## Adjustment of biaxial strain in the (001) plane to reach a set minimum direct gap for MgZnSe2 (P-4m2)

This search determined the biaxial strain in the (001) plane at which the minimum direct gap of MgZnSe2 (P-4m2) equalled 1.76 eV within 0.01 eV, using LDA in VASP. At no setting other than 0, +0.75, +1.5 and +2.25 % was a run possible.

A first calculation at +0.75 % yielded 1.73 eV. Because the value was too low and the direction of change was not yet known, +1.5 % was tried next, with a result of 1.67 eV. The result had moved away from the target. A run on the opposite side, at 0 %, gave 1.77 eV. This met the tolerance, and the search stopped after three runs.